# Finding a target mean nearest-neighbour distance among crystals of four elements

The task: find, among 12 crystals of four elements, one with a mean nearest-neighbour distance of 2.45 Å, to within 0.02 Å. Each candidate is calculated separately with PBEsol in VASP.

For every candidate, we already know the mean atomic mass:

| candidate | mean atomic mass (u) |
|---|---|
| ScBiSeO2 (I4mm) | 73 |
| AlIn3As2P2 (C2) | 73 |
| Ti2Ta3Sn2C3 (P3m1) | 91 |
| NaCu4Se2S2 (P3m1) | 55 |
| TiPdIr2Si4 (Pm) | 81 |
| Zr2Nb2MoN5 (R3m) | 53 |
| VCo2PdSi2 (P2_1/m) | 55 |
| V3MnAl2B4 (Cm) | 30 |
| TiNb2VS8 (C2/m) | 45 |
| Li3In2CoO6 (C2/m) | 34 |
| NaLaZr2O6 (Cm) | 44 |
| CaCo2AsP (I4mm) | 53 |

For crystals of four elements, a higher mean atomic mass mostly means a larger mean nearest-neighbour distance. We use this to choose the next candidate.

The search begins with V3MnAl2B4, which gives 2.03 Å. Since the result is too low, we choose a crystal with a higher mean atomic mass. This is TiPdIr2Si4, at 81 u. Its result is 2.46 Å. The result is within the tolerance of the target. We have found the crystal.